Problem: which of 11 crystals of space group P3m1 has a volume per atom of 22.62 Å³ within 0.40 Å³? The volume per atom is calculated one candidate at a time with PBE+D3(BJ) in VASP. The mean atomic mass of each candidate is already known and is listed below.

```
candidate	mean atomic mass (u)
PbI2	153.67
TaVSe2S2	75.66
InAuAsCl	105.54
VMoSe3S	69.31
ZnHgPI	105.96
SnPI	92.19
In4TeSeS2	91.25
Cd2BrCl3	68.51
SbPS4	46.83
Ge2TeS3	61.51
V2Sn2SeS7	53.56
```

In earlier results for crystals of space group P3m1, the volume per atom mostly rises with the mean atomic mass: a higher mean atomic mass goes with a larger volume per atom. The candidates are chosen accordingly.

Run 1: In4TeSeS2, 29.06 Å³. Since the value lies above the target, Ge2TeS3 is chosen for its lower mean atomic mass of 61.51 u. It yields 21.09 Å³. A straight line through the last two results puts the target at a mean atomic mass of about 67.22 u. Of the crystals left, Cd2BrCl3 comes nearest, with 68.51 u, and gives 25.89 Å³. Search for 22.62 Å³: closed without a match. The mean atomic mass sought lies between 61.51 u and 68.51 u, as inferred from the results so far and from the search rule. No remaining candidate lies in that interval. Best result: 21.09 Å³, for Ge2TeS3.